**Control of the change in volume per atom of H3SeC4 (P2_1/c) by pressure**

This search seeks the pressure at which the change in volume per atom of H3SeC4 (P2_1/c) equals -17.0 % within 0.6 %, computed with HSE06+D3 in VASP 6.6.1. Calculations are available only at 1, 2, 3 and 4 GPa.

The first run, at 2 GPa, gives -13.2 %.

The result lies above the target. To find the direction, we calculate at 3 GPa and obtain -16.9 %. This satisfies the tolerance, and the search is complete after two runs.